Search among 13 crystals that contain selenium for an effective hole mass of 0.430 mₑ (tolerance 0.030 mₑ). Each candidate run separately, MS2 in VASP. Geometry from a prior relaxation with PBE+D3(BJ).

From earlier calculations, band gap is already available for each candidate:

| candidate | structure | band gap (eV) |
|---|---|---|
| ScSbTeSe2 | R3m | 1.07 |
| Hf3SeS5 | P31m | 0.91 |
| GaInSe2 | R3m | 0.69 |
| W2MoSeS5 | Cm | 0.98 |
| BiSbTeSe2 | R3m | 0.44 |
| SbAsTeSe2 | R3m | 0.36 |
| Hf3Se5S | P31m | 0.50 |
| W2TeSe3 | P3m1 | 0.83 |
| As2Te2Se | R-3m | 0.30 |
| GeSn2Se6 | R-3 | 0.40 |
| ZnPbSe2 | R3m | 0.77 |
| Mo2Se3S | P-6m2 | 0.49 |
| ScBiTe2Se | R3m | 0.42 |

Among crystals that contain selenium, those with a larger band gap have mostly had a larger effective hole mass in earlier results, so the search uses band gap as a guide.

Run 1, SbAsTeSe2: effective hole mass 0.115 mₑ. Below target, so larger band gap next: GaInSe2, band gap 0.69 eV, gives 0.208 mₑ. To bring the result up, W2TeSe3 is calculated next, with a larger band gap of 0.83 eV. It gives 0.922 mₑ. From the last two results, linearly, target at band gap ≈ 0.73 eV. ZnPbSe2 comes closest with 0.77 eV and gives 0.420 mₑ. That meets the target of 0.430 mₑ, so this crystal is the one looked for. Stopped after four runs.